Crystals that contain carbon: selection by density

For 8 crystals that contain carbon, the question is which one reaches a density of 14.85 g/cm³ within 0.40 g/cm³. One candidate after another is calculated with revTPSS, using VASP. Known values of the mean atomic mass for all candidates appear in the table below.

```
candidate         mean atomic mass (u)
TiNbC2 (P4/mmm)                     41
GeSn3C4 (P-43m)                     60
TiNbCN (R3m)                        42
TaWC2 (Pmm2)                        97
Si3C (P3m1)                         24
LaCN2Cl (P2_1/m)                    43
W2C (CdI2 type)                    127
Ti2VC3 (P-3m1)                      30
```

Guided by earlier results for crystals that contain carbon, in which a higher mean atomic mass mostly came with a higher density, the search picks its candidates accordingly. The search starts with Ti2VC3, whose density is found to be 5.24 g/cm³. A higher mean atomic mass is needed after this low result, and W2C, at 127 u, is calculated next, giving 17.08 g/cm³. The last two results, on a straight line, point to a mean atomic mass near 109 u. Among the candidates not yet calculated, TaWC2 (97 u) lies nearest and gives 14.90 g/cm³. Since its value falls within the tolerance, this crystal is the one sought.